Here the question is which of 11 crystals of space group Amm2 gives a longitudinal speed of sound of 8.16 km/s. A deviation of 0.10 km/s is allowed. The longitudinal speed of sound is calculated candidate by candidate, using PET-MAD-S 1.6 in UPET. We start from known values. Earlier calculations give the volume per atom of all candidates, listed here.

| candidate | volume per atom (Å³) |
|---|---|
| TiTaAl3Ag | 16.2 |
| VAlPb2O6 | 11.8 |
| NbV2CN2 | 10.0 |
| AlIn3SbP3 | 26.5 |
| Ga4As3P | 22.2 |
| La2Mg3Cd5 | 25.3 |
| Al4As3P | 22.3 |
| InAg7Au2Sn2 | 19.3 |
| Ge7C | 21.0 |
| Ca2AgPb | 28.9 |
| In4As3P | 27.7 |

Among crystals of space group Amm2, a larger volume per atom mostly goes with a lower longitudinal speed of sound. Earlier results show this. We use it to pick the next candidate.

The first candidate is Al4As3P. Its longitudinal speed of sound comes out at 6.11 km/s. The value falls short. So the search moves to a smaller volume per atom. Next is VAlPb2O6, with 11.8 Å³. It yields 4.73 km/s. This step went the wrong way. VAlPb2O6 was chosen for its volume per atom, but the result moved away. The volume per atom alone does not decide. The search continues. Next, because the value is too low, comes NbV2CN2, whose volume per atom of 10.0 Å³ is smaller. Its result is 8.12 km/s. The value lies within the tolerance. The crystal we wanted has been found.